Adjustment of the density of SiGe (P3m1) by pressure

The question addressed here is what pressure gives SiGe (P3m1) a density of 3.909 g/cm³, within 0.010 g/cm³. It is answered by a sequence of PET-OMat-S calculations in UPET. Calculations are available only at the following settings: 0, 1, 2 and 4 GPa.

The search begins at 4 GPa, where the result is 4.003 g/cm³. So far the result is too high. It is known that pressure raises the density. The search therefore moves to 1 GPa, which yields 3.858 g/cm³. A linear estimate based on the last two results places the target near 2.1 GPa. The closest setting that can be used is 2 GPa, and it yields 3.909 g/cm³. With this result inside the tolerance, the search is complete after three runs.

Each of the preceding runs appears below, listed in the order of calculation.

\begin{tabular}{lr}
\hline
pressure (GPa) & density (g/cm³) \\
\hline
4 & 4.003 \\
1 & 3.858 \\
2 & 3.909 \\
\hline
\end{tabular}